The aim is the biaxial strain in the (0001) plane at which GaAlN2 (P3m1) has a minimum direct gap of 2.978 eV (tolerance 0.020 eV). Runs were done with rSCAN in GPAW 26.7.0. There are no runs outside 0, +1, +2 and +3 %, so intermediate settings cannot be checked.

I began at 0 % and got 3.409 eV. Too high at the extreme setting means the remaining settings are all on one side. The next run uses +2 % and returns 3.154 eV. Fitting a line through the last two results puts the target near +3.4 %. I ran the nearest setting, +3 %: 2.964 eV. That is within the tolerance of the target, so the search stops here after three runs.

The full list of runs, in order of execution:

| strain (%) | minimum direct gap (eV) |
|---|---|
| 0 | 3.409 |
| 2 | 3.154 |
| 3 | 2.964 |